We're searching for the biaxial strain in the (0001) plane that gives YTaCu8Ag2 (R3m) a volume per atom of 13.682 Å³, plus or minus 0.030 Å³, by running r2SCAN in VASP at several settings. We can only run the calculation at a fixed set of settings, namely -2, -1, 0, +1 and +2 %.

So first we try -1 %. That gives 13.850 Å³.

The current value is too high. It is known that stretching a crystal usually gives it more volume. Following that, the next setting is -2 %, with a result of 13.695 Å³. This result is within the tolerance, which ends the search.